Target: a density of 6.93 g/cm³ for BaFeCoAs2 (I-4m2), with a tolerance of 0.01 g/cm³. We vary the biaxial strain in the (001) plane and calculate each case with PBEsol in VASP. Any run has to use one of -2, -1, 0, +1 and +2 %. Settings in between are not available.

The first calculation is at 0 %, and it gives 7.05 g/cm³. The value so far is too high. Since stretching a crystal usually lowers its density, the next setting to try is +2 %, and it gives 6.93 g/cm³. That is within the tolerance, so the search stops here.